## Finding a crystal with the wanted electronic permittivity among crystals of space group C2/m

The question was which of 9 crystals of space group C2/m had an electronic permittivity of 4.34, within 0.04. I calculated the electronic permittivity for one candidate at a time with r2SCAN+D3(BJ) in the unnamed code. The geometries came from an earlier relaxation with r2SCAN.

The table below lists the band gap of each candidate, taken from earlier calculations.

\begin{tabular}{lr}
\hline
candidate & band gap (eV) \\
\hline
Na3Y2ScO6 & 4.912 \\
Y2ScAg3O6 & 2.742 \\
NbGaO4 & 4.046 \\
TaGaO4 & 4.710 \\
LaCO & 3.390 \\
Y2ScAu3O6 & 2.764 \\
ZrO2 & 4.952 \\
Y2ScCu3O6 & 2.733 \\
ThHf2O6 & 5.617 \\
\hline
\end{tabular}

Among crystals of space group C2/m, earlier results showed band gap and electronic permittivity mostly moving in opposite directions: a larger band gap usually meant a lower electronic permittivity. This guided the choice.

The search began with ZrO2, for which I got 4.01. The result was below the target, so the next candidate needed a smaller band gap. I chose NbGaO4 (4.046 eV), which gave 4.21. Joining the last two results with a straight line gave about 3.457 eV for the band gap needed. I picked LaCO (3.390 eV), the nearest one left, and got 4.34. That was within the tolerance of the target, so this crystal was the one I was looking for.